The question was at which share of As replaced by Sb the lattice parameter c of AlTlAsP (P3m1) comes to 7.2365 Å, within 0.0200 Å. I answered it by calculations with PBEsol in VASP 6.6.1. The calculations can only be carried out at 0, 25, 50, 75 and 100 %, so the answer is limited to these settings.

At 50 %, the first calculation gave 6.9877 Å. The result is too low, but a single run cannot indicate the direction. A second run at 75 % gave 7.0920 Å. The direction was right, though the step was too small. A run further on, at 100 %, gave 7.2272 Å. As this is within the tolerance, no further runs were needed. The search took three runs in total.